Finding the biaxial strain in the (0001) plane at which Ti4AlN3 (P6_3/mmc) reaches a target volume per atom

The volume per atom of Ti4AlN3 (P6_3/mmc) should come to 11.39 Å³, within 0.02 Å³. Calculations in VASP 6.6.1 with PBEsol show at which biaxial strain in the (0001) plane this happens. Runs are possible only at 0, +1, +2 and +3 %.

At 0 %, the first result is 11.07 Å³. The current result is too low. It is known that stretching a crystal usually gives it more volume. This points to +1 %, which gives 11.23 Å³.

A linear estimate places the target at about +2.0 %. Since +2 % is the nearest available setting, the next run uses it and gives 11.39 Å³. This meets the target of 11.39 Å³ within the tolerance, and the search stops.